Task: among 11 crystals of space group P3m1, find one with a band gap of 1.72 eV, within 0.10 eV. Each candidate is calculated separately with PBEsol in GPAW.

The table below lists the formation energy of every candidate, taken from earlier calculations.

```
candidate     formation energy (eV/atom)
Ta2CN                             -0.381
Y3ScO6                            -3.585
ZrSi3O8                           -2.826
In2SbAs                           -0.112
Zn2HgTe3                          -0.305
Zn2Hg2Te2SeS                      -0.342
AlGa5As6                          -0.329
Pb3Te2Se                          -0.193
Ti2SiPbO8                         -2.251
Ti4Ge2SnC3                         0.107
HfRuN                             -0.566
```

Among crystals of space group P3m1, earlier results show that a higher formation energy mostly goes with a smaller band gap. We use this to choose the next candidate.

As a first candidate, Ta2CN gives 0.00 eV.

That is too low, so the next candidate should have a lower formation energy: Ti2SiPbO8, with -2.251 eV/atom. It gives 1.66 eV.

Here the search ends, since this is the crystal we wanted.